We searched 9 crystals of space group Cm for one with a minimum direct gap of 0.7 eV, within 0.1 eV, computing the minimum direct gap of each candidate in turn with LDA in GPAW 26.7.0. Earlier calculations provide the mean nearest-neighbour distance for the candidates, as summarised in the table.

```
candidate,mean nearest-neighbour distance (Å)
Al2InSb2As,2.5431
MgZn2S3,2.3074
Zn4Se3S,2.3502
WMoTe2S2,2.4768
Al2In2As3P,2.4576
WMoSe3S,2.4429
Cd4TeSe3,2.6199
Cs2Pb2Br3Cl3,2.9771
MgZnO2,1.9393
```

The choice is guided by earlier results for crystals of space group Cm, in which a larger mean nearest-neighbour distance mostly came with a smaller minimum direct gap.

The first candidate is WMoTe2S2, whose minimum direct gap comes out as 1.2 eV. The result exceeds the target, so the next choice was Cd4TeSe3, with its larger mean nearest-neighbour distance of 2.6199 Å. It gives 0.3 eV. A linear estimate from the last two results points to a mean nearest-neighbour distance of about 2.5563 Å. Among those left, Al2InSb2As (2.5431 Å) is closest, with a result of 0.6 eV. With this the target of 0.7 eV is met within the tolerance, and this crystal is the answer.